Minimum direct gap of SrTiO3 (cubic perovskite) as a function of strain along [111] under uniaxial stress

Target: a minimum direct gap of 2.121 eV within 0.005 eV for SrTiO3 (cubic perovskite). Variable: strain along [111] under uniaxial stress. Calculations: WC, FLEUR. Before these calculations, the structures had been relaxed with PBE. Runs can be made only at 0, +0.75, +1.5 and +2.25 %.

Run 1 (0 %): 2.155 eV.

Since the first run already sat at an end of the range and came out too high, every remaining candidate lies on one side of it. Next: +0.75 %. Result: 2.123 eV. The result lies within the tolerance around the target 2.121 eV. The search stops after two runs.